Which of 12 crystals of three elements has a band gap of 1.64 eV, within 0.10 eV? We calculate the band gap one candidate at a time with PBE0 in VASP. Before these calculations, r2SCAN relaxes all crystal structures.

Below, we list the mean atomic mass of each candidate, available before the search.

| candidate | structure | mean atomic mass (u) |
|---|---|---|
| KMgBi | P4/nmm | 90.79 |
| ScCu3Se3 | R-3 | 67.50 |
| Hf3TiO8 | P-43m | 59.28 |
| W3MoO12 | I4mm | 52.47 |
| Sc2Ti2O7 | Fd-3m | 27.06 |
| SrCu2S2 | I4/mmm | 55.77 |
| AlIn5N6 | P31m | 57.09 |
| Na4HgAs2 | R-3m | 63.20 |
| AlAsS4 | I-4 | 38.36 |
| RbMgBi | P4/nmm | 106.25 |
| Cu3AgO2 | Cmce | 55.08 |
| Mg3ZnTe4 | P-43m | 81.09 |

The search relies on earlier results for crystals of three elements, in which a higher mean atomic mass mostly comes with a smaller band gap.

1. For W3MoO12, the first candidate, we get 2.13 eV.
2. The last value lies above the target, so the next candidate needs a higher mean atomic mass. We choose Na4HgAs2 (63.20 u), which gives 1.83 eV.
3. By linear estimate from the last two results, the target lies near a mean atomic mass of 70.00 u. The closest remaining candidate, ScCu3Se3 at 67.50 u, gives 2.40 eV.
4. For ScCu3Se3, the value moves the wrong way despite its mean atomic mass. So mean atomic mass is not the only factor, and the search continues. We are above the target and move to a higher mean atomic mass: Mg3ZnTe4, at 81.09 u, yields 3.37 eV.
5. Against the rule of thumb, Mg3ZnTe4 takes us further from the target. The mean atomic mass is clearly not all that counts, and we go on. We are above the target and move to a higher mean atomic mass: RbMgBi, at 106.25 u, yields 1.52 eV.
6. Too low. We therefore turn to KMgBi, whose mean atomic mass is lower at 90.79 u, and obtain 1.63 eV.

This is the crystal in question, and the search ends after six runs.